The question here is at which strain along [001] under uniaxial stress the volume per atom of Na2Zn2SeC (P4mm) reaches 17.008 Å³, within 0.040 Å³. We answer it with PBEsol calculations in GPAW. The settings available for a run are -2.4, -1.2, 0, +1.2 and +2.4 %, and nothing in between.

We start at 0 % and get 17.237 Å³.

The current result is too high. It is known that stretching a crystal usually gives it more volume, so the search continues with -1.2 %. This gives 17.035 Å³.

This meets the target within the tolerance. The search took two runs in total.